**Searching crystals that contain indium for a chosen effective electron mass**

This search goes through 13 crystals that contain indium to find one with an effective electron mass of 0.319 mₑ, within 0.010 mₑ. Candidates are calculated one by one with PBEsol, using the unnamed plane-wave code. Before choosing, we collect what is already known. Earlier calculations provide the minimum direct gap for each candidate:

\begin{tabular}{lr}
\hline
candidate & minimum direct gap (eV) \\
\hline
Ba3In2O6 (I4/mmm) & 1.50 \\
Y3ScGa4In4N12 (P3m1) & 1.37 \\
Sc3AlInN5 (R3m) & 1.60 \\
InGaZnO4 (R3m) & 1.17 \\
Al2GaInSe6 (Cm) & 0.66 \\
Al3GaInAs5 (R3m) & 0.47 \\
LaLuIn2O6 (R32) & 2.71 \\
ScInN2 (P4/mmm) & 0.91 \\
AlGa4InP6 (R3) & 1.23 \\
ScIn3N4 (P3m1) & 0.57 \\
GaIn4P5 (R3m) & 0.47 \\
In2AuCl3 (P-3m1) & 1.17 \\
Al2In4AsP5 (Pmm2) & 1.06 \\
\hline
\end{tabular}

Earlier results for crystals that contain indium show that those with a larger minimum direct gap mostly have a larger effective electron mass. This rule guides the choice of the next candidate.

1. Candidate 1 is ScInN2, with a calculated effective electron mass of 0.114 mₑ.
2. Too low. Following the rule of thumb, we pick Sc3AlInN5, with a larger minimum direct gap of 1.60 eV. The result is 0.455 mₑ.
3. Linear estimate from the last two results: minimum direct gap about 1.32 eV. The nearest remaining candidate, Y3ScGa4In4N12 at 1.37 eV, gives 0.170 mₑ.
4. From the last two results, a straight line points to a minimum direct gap near 1.49 eV. Ba3In2O6 is nearest among those left, with 1.50 eV, and gives 0.315 mₑ.

This result is within the tolerance, so this is the crystal being sought.